The aim is to find which of 13 point defects in crystals that contain tungsten has a substitution energy of 0.659 eV, within 0.100 eV. The substitution energy is calculated for one candidate at a time with SevenNet-0+D3(BJ) in SevenNet 0.13.0.

The change in volume per atom of each candidate is known from earlier calculations and is listed below.

| candidate | crystal structure | defect | change in volume (%) |
|---|---|---|---|
| WMo3S8 | Imm2 | Fe-doped, cell of 24 atoms | 0.5 |
| WMoTe2SeS | Cm | Sn-doped, cell of 24 atoms | 2.0 |
| WMoTe2S2 | P3m1 | As-doped, cell of 36 atoms | -0.6 |
| W3MoS8 | Pmm2 | Br-doped, cell of 24 atoms | 2.2 |
| WSeS | P3m1 | Cl-doped, cell of 36 atoms | -0.2 |
| WTeSe | P6_3mc | Sb-doped, cell of 24 atoms | 0.8 |
| WMoSe2S2 | P3m1 | Sb-doped, cell of 24 atoms | 2.0 |
| W2Se3S | P-6m2 | Te-doped, cell of 36 atoms | 1.1 |
| W4Se5S3 | Cm | Bi-doped, cell of 24 atoms | 3.2 |
| WMoSi4 | P2 | Nb-doped, cell of 36 atoms | 0.7 |
| WMoSe4 | P-6m2 | P-doped, −1.6% biaxial strain in the (0001) plane, cell of 24 atoms | -0.2 |
| WMoS4 | P-6m2 | Fe-doped, cell of 24 atoms | 1.3 |
| WMoTeS3 | P3m1 | Sb-doped, cell of 36 atoms | 2.8 |

For point defects in crystals that contain tungsten, earlier results link a larger change in volume per atom with a higher substitution energy in most cases. Candidates are picked on that basis.

For the first candidate, Nb-doped WMoSi4, the substitution energy comes out as -0.524 eV. Since the value is below the target, a crystal with a larger change in volume per atom is chosen next. This is Br-doped W3MoS8 (2.2 %), which gives 0.701 eV. This crystal meets the target, which ends the search.